# CO2 (Pnma): finding the pressure that gives a chosen band gap

We seek the pressure at which the band gap of CO2 (Pnma) comes to 8.60 eV, within 0.01 eV. Each run is a calculation with HSE06+D3 in VASP. The available runs are limited to 0, 1, 2, 3 and 4 GPa.

A first calculation at 0 GPa gives 8.37 eV. The opening run sat at one end of the range of settings. Its value is too low. This leaves only the settings on one side. The search continues with 2 GPa, which yields 8.54 eV. A linear estimate from the last two runs puts the target near 2.7 GPa. We run at 3 GPa, the closest available setting, and obtain 8.60 eV. With this result the target is met within the tolerance. In total the search took three runs.